The strain along [001] under uniaxial stress at which the volume per atom of ZrHfO4 (P-4m2) reaches 11.05 Å³, within 0.01 Å³, is determined from MACE-MPA-0+D3(BJ) calculations performed with MACE. The accessible settings were limited to -3, -2, -1 and 0 %, and no intermediate values were considered.

A value of 11.31 Å³ results from the initial calculation at 0 %.

The value obtained so far was too high. Since stretching a crystal usually gives it more volume, the search was moved to −1 %, where 11.22 Å³ was obtained.

A linear estimate from the last two runs places the target near −2.9 %, so the closest available setting, −3 %, is used next and yields 11.04 Å³.

This result is within the tolerance, so the search was concluded.